**Finding a crystal with a chosen density among crystals that contain hafnium**

Problem: among 11 crystals that contain hafnium, find one with a density within 0.100 g/cm³ of 10.338 g/cm³. Method: PET-OMat-S, in UPET 0.3.1, calculating one candidate after another. The table below lists the candidates with their mean atomic mass, which is already known.

```
candidate  structure  mean atomic mass (u)
ZrHfN2          Pmma                  74.4
HfNb3Si4          Pm                  71.2
Zr5HfCN5        P3m1                  59.7
Hf2TiGeO8      P-4m2                  50.5
HfTiSiGe          Pm                  81.8
HfTiW2Si4       Pmm2                  88.3
HfTiV2O8          Pm                  38.0
Hf2Ti4C5        R-3m                  55.3
Hf3TiO8         C222                  59.3
ZrHf2CN2        I4mm                  81.4
HfNbC             Cm                  94.5
```

We can be guided by a trend seen before in crystals that contain hafnium: those with a higher mean atomic mass mostly have a higher density.

1. Our first choice is HfTiSiGe, which gives 8.113 g/cm³.
2. The result is below the target. The next candidate should have a higher mean atomic mass, so we take HfNbC (94.5 u) and obtain 10.243 g/cm³.

We have found the crystal we were looking for, which ends the search.